The aim is to find the biaxial strain in the (001) plane at which the density of states near the Fermi level of GeSn (Fmmm) reaches 0.50 states/eV per atom, to within 0.01 states/eV per atom. This is determined from calculations with PBE in Quantum ESPRESSO. Calculations are available only at 0, +1.5, +3 and +4.5 %.

At +3 %, the first calculation gives 0.47 states/eV per atom.

Too low, but with only one point the direction is unclear. A second run at 0 % gives 0.40 states/eV per atom.

A straight line through the last two runs reaches the target at about +4.3 %. The nearest available setting is +4.5 %, which gives 0.54 states/eV per atom.

The search ends without a match. Settings +3 % and +4.5 % are neighbours whose results bracket 0.50 states/eV per atom, yet both fall outside the tolerance. Of the two, +3 % comes closest at 0.47 states/eV per atom. Linear interpolation puts the target at roughly +3.6 %.